## Screening crystals of space group Pmn2_1 for a prescribed density

To identify which of 12 crystals of space group Pmn2_1 has a density of 4.601 g/cm³ within 0.300 g/cm³, we compute the density of individual candidates sequentially with PBE in GPAW 26.7.0.

For every candidate, the mean atomic mass is available beforehand and is summarized in the table.

| candidate | mean atomic mass (u) |
|---|---|
| OsSnS | 113.7 |
| SrCaH4 | 22.0 |
| PtIrSi2 | 110.9 |
| Ga2SeS | 62.6 |
| OsSnTe | 145.5 |
| CuAgAs2Te2 | 96.1 |
| HfTiN | 80.1 |
| PdPtGe2 | 111.7 |
| OsSnSe | 129.3 |
| NiCuAuSn | 109.5 |
| SrCa2MgGe2 | 56.2 |
| HfIrSi2 | 106.7 |

As earlier results for crystals of space group Pmn2_1 show, candidates whose mean atomic mass is higher usually have a density that is higher as well. The search is steered by this trend.

The search starts with SrCa2MgGe2, which gives 3.190 g/cm³. The result being too low, the search proceeds to Ga2SeS, whose mean atomic mass of 62.6 u is higher. It returns 4.024 g/cm³. This result is too low, so a crystal with a higher mean atomic mass is chosen next: HfTiN, with a mean atomic mass of 80.1 u. It gives 9.470 g/cm³. Based on the results obtained so far and the rule guiding the search, the desired crystal would be expected to have a mean atomic mass between 62.6 u and 80.1 u. None of the remaining candidates falls within this interval, so the search concludes without a match after three runs. The closest result was that of Ga2SeS, at 4.024 g/cm³.